For Si5Sn2C (Cmm2), the pressure is sought at which the lattice parameter b equals 7.75 Å within a tolerance of 0.01 Å. The calculations are done with PBE+D3 in CP2K. Only the settings 0, 1, 2, 3 and 4 GPa are available for the runs.

A first run is made at 0 GPa. It gives 7.81 Å.
It is known that pressure usually shortens the lattice parameters. As the value so far is too high, the next setting lies on the side this indicates, and the run at 2 GPa gives 7.75 Å.
This lies within the tolerance of the target value, and no further runs are needed.